A wanted effective electron mass among crystals of space group Fm-3m

Among 8 crystals of space group Fm-3m, I want one whose effective electron mass is 0.36 mₑ, within 0.01 mₑ. I run SCAN in VASP, one candidate after another. The geometries come from an earlier r2SCAN relaxation.

From previous calculations, the candidates have the following band gaps:

```
candidate,band gap (eV)
Cs2PdF6,2.91
Li2PtCl6,1.95
K2SnF6,6.36
Ag2PtCl6,1.73
K2SnCl6,2.90
K2SeBr6,1.87
Mg2ZrHfO6,1.37
K2SnBr6,1.54
```

I rely on a trend seen in earlier results for crystals of space group Fm-3m: a larger band gap usually means a larger effective electron mass.

Starting with Cs2PdF6: 3.19 mₑ.

Too high. Moving to a smaller band gap, the next choice is Mg2ZrHfO6 (1.37 eV), which yields 0.29 mₑ.

A linear estimate gives a band gap of about 1.41 eV. Among the remaining candidates, K2SnBr6 is closest with 1.54 eV. It gives 0.34 mₑ.

Too low a result was obtained, and the next candidate, K2SeBr6, was picked for its larger band gap of 1.87 eV. Its result is 0.36 mₑ.

This crystal fits, which ends the search.